Which pressure brings the band gap of GaN (wurtzite) to 3.752 eV, within 0.030 eV, can be answered with G0W0@PBEsol calculations in VASP, and that is what was done here. These calculations start from structures that had already been relaxed with PBEsol. We can run the calculation at 0, 4, 8 and 16 GPa and at no other setting.

The first run, at 0 GPa, gives 3.155 eV.

The first run used the setting at the very end of the range, and its result was too low, so the search continued with the settings on the only side left, beginning with 8 GPa. It gave 3.429 eV.

Following a linear estimate based on the last two runs, the target lies near 17.4 GPa. The nearest available choice, 16 GPa, gives 3.735 eV.

That is within the tolerance of the target, so the search stops here.